# Band gap across crystals of three elements: a screening study

The question is which of 10 crystals of three elements has a band gap of 2.2 eV, within 0.1 eV. The band gap is calculated for one candidate at a time with revTPSS in VASP 6.6.1. Listed below is the formation energy of every candidate, as obtained in earlier calculations.

```json
[
  {"candidate": "Ag3AsO4", "structure": "P-43n", "formation energy (eV/atom)": -0.524},
  {"candidate": "LaRu3Si2", "structure": "P6/mmm", "formation energy (eV/atom)": -0.650},
  {"candidate": "LaLuO3", "structure": "P3m1", "formation energy (eV/atom)": -3.491},
  {"candidate": "Ti2VC3", "structure": "P-3m1", "formation energy (eV/atom)": -0.865},
  {"candidate": "HfSi5N8", "structure": "R-3m", "formation energy (eV/atom)": -0.963},
  {"candidate": "TiSiO4", "structure": "Pmmm", "formation energy (eV/atom)": -2.783},
  {"candidate": "Mg4Te3Se", "structure": "P-43m", "formation energy (eV/atom)": -0.996},
  {"candidate": "TaNb3W4", "structure": "Cmmm", "formation energy (eV/atom)": -0.021},
  {"candidate": "K4CdP2", "structure": "R-3m", "formation energy (eV/atom)": -0.345},
  {"candidate": "TaWC2", "structure": "Pmm2", "formation energy (eV/atom)": -0.270}
]
```

Guiding the choice is a trend seen in earlier results for crystals of three elements, where a higher formation energy mostly goes with a smaller band gap.

A first calculation, for TaNb3W4, yields a band gap of 0.0 eV. The value lies below the target, so the search turns to a lower formation energy and takes Mg4Te3Se, at -0.996 eV/atom. This gives 2.4 eV. From a linear estimate through the last two results, the target lies near a formation energy of -0.915 eV/atom. The closest remaining candidate is HfSi5N8, at -0.963 eV/atom, which gives 1.9 eV. Here the screening comes to an end with no hit. The rule behind the search, together with the results so far, calls for a formation energy between -0.996 eV/atom and -0.963 eV/atom, and the list of untried candidates holds none in that range. With 2.4 eV, the value for Mg4Te3Se was the closest.